Among 15 films that contain gallium, which one has an electron affinity of 4.54 eV, within 0.06 eV? I find out with PBEsol calculations in GPAW, one crystal at a time. Before these calculations, I relaxed the crystal structures with a different method, LDA.

For each candidate, the band gap is known from earlier work, and I collect the values in the following table.

| candidate | crystal structure | film | band gap (eV) |
|---|---|---|---|
| Al3GaSbAs3(010) | Cm | 10.2 Å | 0.6 |
| GaInSbAs(11-20) | P3m1 | 8.5 Å | 1.0 |
| GaInN2(11-20) | P3m1 | 6.6 Å | 1.0 |
| GaInAsN(11-20) | R3m | 3.6 Å | 1.6 |
| LiGaO2(11-20) | R-3m | 4.3 Å | 2.1 |
| GaAlP2(11-20) | P3m1 | 5.7 Å | 1.1 |
| GaTlSe2(100) | I4/mcm | 3.9 Å | 0.9 |
| Ga2AsP(11-20) | R3m | 5.8 Å | 0.2 |
| Al2GaP3(11-20) | P3m1 | 5.8 Å | 0.3 |
| GaCuO2(10-10) | P6_3/mmc | 12.7 Å | 0.8 |
| Ga2SbP(11-20) | R3m | 4.0 Å | 1.6 |
| GaInSb2(11-20) | R3m | 4.4 Å | 1.1 |
| Ga3AlAs4(010) | Cm | 4.0 Å | 1.9 |
| GaCu2BSe4(100) | I-4 | 13.3 Å | 0.3 |
| GaSb(110) | zinc blende | 17.1 Å | 0.5 |

I choose the candidates using a trend from earlier results: among films that contain gallium, the electron affinity is mostly smaller where the band gap is larger.

I start with Ga2SbP(11-20). The calculation gives 3.54 eV.

This is too low, so I take a crystal with a smaller band gap next: Al3GaSbAs3(010), whose band gap is 0.6 eV. It gives 4.52 eV.

That fits 4.54 eV within the tolerance, and the search ends after two runs.